Search across 12 crystals that contain nitrogen. Target minimum direct gap: 3.2 eV ± 0.1 eV. Each candidate is run with r2SCAN+rVV10 in VASP. Before this step, each structure was relaxed with rev-vdW-DF2. Mean atomic mass is already known for all candidates:

```
candidate          mean atomic mass (u)
Al3B5N8 (Pmm2)                     15.4
AlBN2 (P-62m)                      16.5
AlGa3B2N6 (Amm2)                   28.5
ScAl3B2N6 (P3m1)                   19.3
GaB3As2N2 (Pmm2)                   35.0
BN (wurtzite)                      12.4
ScAlB2N4 (P3m1)                    18.7
AlB5N6 (Cm)                        13.8
InB2N3 (P6_3/mcm)                  29.7
B6SbN5 (P-62m)                     21.4
Al3InB2N6 (P3m1)                   25.1
Al3B5N8 (Pm)                       15.4
```

Guide for the selection: in earlier results for crystals that contain nitrogen, mean atomic masses and minimum direct gaps mostly move in opposite directions.

1. GaB3As2N2 is run first and gives 1.2 eV.
2. Result too low. Next candidate AlGa3B2N6, mean atomic mass 28.5 u, lower than before. Result 2.3 eV.
3. Line through the last two results: mean atomic mass ≈ 23.2 u. Nearest candidate left is B6SbN5 at 21.4 u. It gives 0.3 eV.
4. The result for B6SbN5 moved away from the target, against the rule of thumb. Mean atomic mass is not all that counts. Result too low. Next candidate BN, mean atomic mass 12.4 u, lower than before. Result 8.9 eV.
5. The last two points, joined by a straight line, reach the target at mean atomic mass ≈ 18.4 u. Next ScAlB2N4 (18.7 u): 1.6 eV.
6. Linear estimate: mean atomic mass near 17.3 u. AlBN2, at 16.5 u, is nearest among those left and gives 3.2 eV.

This crystal is the one the search was looking for.